The aim is to find, among 15 crystals of space group R-3m, one with an elastic constant C33 of 189.7 GPa, within 10.0 GPa. Candidates are calculated one by one with PET-OMat-S in UPET.

From earlier calculations, the candidates have the following volumes per atom:

| candidate | volume per atom (Å³) |
|---|---|
| Zr2BC | 13.83 |
| Pb5TeS4 | 28.61 |
| MgZn3C4N8 | 11.06 |
| TaNb4N5 | 11.03 |
| Y4InN5 | 14.37 |
| Ca2Hg3Ge | 25.27 |
| Mg3AlSi8 | 19.13 |
| GePb4Te5 | 33.69 |
| Sc4C3 | 16.10 |
| HfNbGe2 | 19.13 |
| ScTlS2 | 23.60 |
| FeCoNi6 | 11.02 |
| Ge2SeS | 21.40 |
| Y2AlAg5 | 20.41 |
| Cu5Ir | 13.37 |

In earlier results for crystals of space group R-3m, those with a larger volume per atom mostly have a lower elastic constant C33. The choice of candidate follows this trend. The first run, on Cu5Ir, yields 316.9 GPa. Since the result lies above the target, Y2AlAg5 comes next, with a larger volume per atom of 20.41 Å³. Its value is 103.8 GPa. A straight line through the last two results puts the target at a volume per atom of about 17.57 Å³. Of the remaining candidates, Sc4C3 comes nearest, at 16.10 Å³, and gives 174.4 GPa. The last two results, joined by a straight line, place the target at a volume per atom of about 15.17 Å³. Y4InN5, at 14.37 Å³, is nearest and gives 297.5 GPa. After four runs, the search stops without a result. The results and the search rule place the wanted volume per atom between 14.37 Å³ and 16.10 Å³. None of the untried candidates lies in this interval. The nearest value came from Sc4C3: 174.4 GPa.